# Search among films with (11-20) faces for a crystal with a set ionisation energy

Among 12 films with (11-20) faces, a crystal with an ionisation energy of 5.4 eV, within 0.1 eV, is sought. Candidates are calculated one after the other with PW91 in GPAW. The crystal structures had been relaxed with r2SCAN before these calculations were made. Values of band gap from earlier calculations are given below for each candidate.

```
candidate          crystal structure                    film  band gap (eV)
HfSiC2(11-20)                   P3m1                   8.4 Å           1.22
MgSe(11-20)                        –  8 Å, Se at the surface           2.87
MgO(11-20)                  wurtzite                  16.5 Å           3.27
Zn2BeSeS2(11-20)                P3m1                   5.6 Å           2.26
B3SbAs2(11-20)                  P3m1                   3.5 Å           1.11
ZnSiN2(11-20)                   P3m1                   6.1 Å           1.32
Mg2TeSe(11-20)                     –  8 Å, Te at the surface           2.70
KCrS2(11-20)                    R-3m                   7.2 Å           0.19
GeSn2Te2Se(11-20)               P3m1                   8.5 Å           0.79
InSb(11-20)                 wurtzite                   7.0 Å           0.77
Mg2SeS(11-20)                      –   8 Å, S at the surface           3.04
AlInSbP(11-20)                   R3m                   6.5 Å           0.49
```

For films with (11-20) faces, it is known from earlier results that a larger band gap mostly goes with a higher ionisation energy. Candidates are chosen with this in mind.

A first calculation was made for KCrS2(11-20), giving 3.4 eV. Since the result was too low, Zn2BeSeS2(11-20) was chosen next for its larger band gap of 2.26 eV. A value of 6.0 eV was obtained. Since the result was too high, ZnSiN2(11-20) was chosen next for its smaller band gap of 1.32 eV. A value of 5.4 eV was obtained. This crystal is therefore taken to be the one sought, and the search is concluded after three runs.